Here we have 13 crystals that contain aluminium. We want one whose formation energy is -1.62 eV/atom, give or take 0.09 eV/atom. The runs use PBE in VASP 6.6.1, one candidate at a time. Earlier calculations give the volume per atom of each candidate. The table below lists them.

```
candidate,volume per atom (Å³)
ScAl2GaSb4 (Cm),31.803
Al3In3Ni4 (P2/m),16.113
Mg5ZnAl2 (Amm2),19.847
Ti4AlN5 (C2/m),9.391
Sc3AlN4 (P4/mmm),10.895
Al4BiAs3O12 (R3m),11.639
YAl4GaN6 (Cm),11.946
AlB4P5 (Cm),13.312
Cs2Al2SO3 (R-3m),20.954
LaAlNi (P-62m),20.278
LiAlO2 (R3m),9.022
Al3InAg4 (P-6m2),18.029
AlGa2SbAs2 (Cm),25.691
```

For crystals that contain aluminium, earlier results link volume per atom and formation energy. Where the volume per atom is larger, the formation energy is mostly higher too. This helps us pick candidates.

We start with Mg5ZnAl2. The result is 0.00 eV/atom. This lies above the target. So we move to a smaller volume per atom. LiAlO2 has 9.022 Å³ and gives -2.65 eV/atom. Linear estimate puts the volume per atom at about 13.229 Å³, so AlB4P5 (13.312 Å³) is next. It gives -0.32 eV/atom. A linear estimate through the two most recent results gives a volume per atom of about 10.918 Å³. Of the candidates still available, Sc3AlN4 lies nearest at 10.895 Å³, and its result is -1.65 eV/atom. This is the crystal we want. It took four runs to find it.